Among 11 crystals of space group Amm2 that contain sulfur, the workflow seeks one with a formation energy within 0.060 eV/atom of −0.377 eV/atom, calculating the formation energy with PBE in GPAW for one candidate at a time. Each candidate is listed with its known mean atomic mass:

| candidate | mean atomic mass (u) |
|---|---|
| MgZn3S4 | 43.6 |
| MgCd3S4 | 61.2 |
| MgHg3S4 | 94.3 |
| BaTiS3 | 56.3 |
| Au4SeS | 149.8 |
| Cd3CoSe3S | 83.1 |
| Cu3CS | 46.9 |
| Ga2In6Te7S | 109.6 |
| Ga4Tl4Te6SeS | 123.3 |
| HfTi3S7O | 46.9 |
| Zn3CdS4 | 54.6 |

The choice is guided by earlier results for crystals of space group Amm2 that contain sulfur: a higher mean atomic mass there mostly comes with a higher formation energy. The first candidate is MgZn3S4, with a formation energy of −0.966 eV/atom. To raise the result, Cd3CoSe3S is tried, with a higher mean atomic mass of 83.1 u. It gives −0.423 eV/atom. This crystal is the match, found after two runs.